Calculations with r2SCAN, performed in VASP 6.6.1, are used to find the pressure at which BaSrCd4As4 (P-3m1) has a lattice parameter a of 4.490 Å, allowing a deviation of 0.002 Å. Calculations are available only at the settings 0, 0.5, 1 and 2 GPa.

The search begins at 0 GPa, where the result is 4.517 Å.

It is established that pressure usually shortens the lattice parameters. Since the value so far is too high, the search moved to 1 GPa, where the calculation gave 4.491 Å.

That result is within the tolerance, and the search is complete after two runs.